**Which of the films that contain tellurium comes closest to a target electron affinity**

Which of these 9 films that contain tellurium has an electron affinity of 3.635 eV, give or take 0.030 eV? One candidate at a time, WC calculations in PySCF 2.15.1 answer that. The crystal structures had been relaxed with PBEsol before these calculations. From earlier calculations, the band gap of each candidate is already known:

| candidate | crystal structure | film | band gap (eV) |
|---|---|---|---|
| PbTe(001) | rock salt | 12.9 Å | 0.91 |
| CdPbTe2(11-20) | R-3m | 8.8 Å | 0.47 |
| SnTe(001) | rock salt | 12.6 Å | 0.36 |
| AlCuTe2(110) | I-42d | 4.2 Å | 1.71 |
| Ge5Te2Se2S(11-20) | R3m | 6.0 Å | 0.54 |
| Pb5TeSe4(100) | C2/m | 12.6 Å | 0.58 |
| Rh4SbAs3Te4(001) | – | 12 Å, Sb at the surface | 0.21 |
| GeSnTeSe(11-20) | R3m | 8.4 Å | 0.59 |
| Pb2TeS(11-20) | R-3m | 8.7 Å | 1.01 |

The choice is guided by a trend seen in earlier results for films that contain tellurium: a larger band gap mostly goes with a smaller electron affinity. The first candidate is Ge5Te2Se2S(11-20), and its electron affinity comes out as 4.435 eV. With the last result too high, AlCuTe2(110) follows (band gap 1.71 eV, which is larger), and it gives 3.405 eV. To bring the value up, PbTe(001) is next, as its band gap is smaller (0.91 eV). The result is 3.634 eV. It falls within the tolerance, so the crystal has been found.